This section searches 10 crystals of space group R-3m that contain hydrogen for an elastic constant C13 of 45 GPa within 4 GPa. Each candidate is calculated in turn with PET-OMat-S in UPET 0.3.1. Previous calculations already determine the volume per atom for every candidate, which the table summarises.

```
candidate,volume per atom (Å³)
LaNdH6,10.39
LaCeH6,10.50
ZrNbH4,8.59
LaGdH6,9.96
HfPbH6,9.04
TiNbH4,7.62
NbSnH4,9.13
LaLuH6,9.34
LaScH4,12.01
ZrHfV2H8,7.70
```

For crystals of space group R-3m that contain hydrogen, earlier results link a larger volume per atom to a mostly lower elastic constant C13, and the search relies on this link. The first candidate is LaNdH6, and its elastic constant C13 comes out as 25 GPa. Since the result is too low, the next candidate has a smaller volume per atom. We choose LaGdH6 (9.96 Å³) and obtain 21 GPa. For LaGdH6, the result departs from the target despite the rule of thumb. The volume per atom alone does not determine the outcome. To bring the result up, we take a crystal with a smaller volume per atom, namely NbSnH4 at 9.13 Å³. Its result is 36 GPa. A straight line through the last two results crosses the target at a volume per atom near 8.63 Å³. We therefore calculate ZrNbH4, whose volume per atom of 8.59 Å³ is closest, and get 115 GPa. The last two results, joined by a straight line, point to a volume per atom of about 9.07 Å³. Among the candidates left, HfPbH6 with 9.04 Å³ is nearest, and its result is 45 GPa. With this value within the tolerance, the search has found its crystal after five runs.